Which of 9 single layers has an ionisation energy of 4.6 eV, within 0.1 eV? You calculate the ionisation energy for one candidate at a time with rSCAN in VASP. The crystal structures were relaxed with PBEsol before these calculations.

We start from known values. The next table gives the band gap of each candidate from earlier work.

```
candidate  band gap (eV)
PtSnSe4              1.1
As2Te3               0.9
GaTe                 1.8
As2S3                2.3
As2O3                4.6
GaSe                 2.4
PtS2                 2.0
GaS                  3.0
As2Se3               1.6
```

Earlier results for single layers show that a larger band gap mostly goes with a higher ionisation energy. We use this to choose the next candidate. The search begins with GaTe. The calculation yields an ionisation energy of 5.5 eV. The value is too high. Next is As2Te3, whose band gap of 0.9 eV is smaller, and the result is 4.6 eV. The value is close enough to 4.6 eV, so this crystal is the answer.